We look for the biaxial strain in the (0001) plane at which YOF (R-3m) has a strain normal to the plane of 2.0 %, within 0.3 %. The runs use PBEsol in GPAW. We can only run the calculations at -2.4, -1.2, +1.2 and +2.4 %.

At -2.4 %, the first run gives 2.5 %. So far the result is too high. We know that a crystal that is stretched in a plane usually gets thinner across it. This points to +1.2 %, which gives -1.1 %. The results at -2.4 % and +1.2 % bracket the target. The run at -1.2 %, in between, gives 1.2 %. Between -2.4 % and -1.2 % there is no further setting to try. Their results enclose the target of 2.0 %, yet neither meets the tolerance. The best is -2.4 %, at 2.5 %. A linear estimate puts the target at about -1.9 %.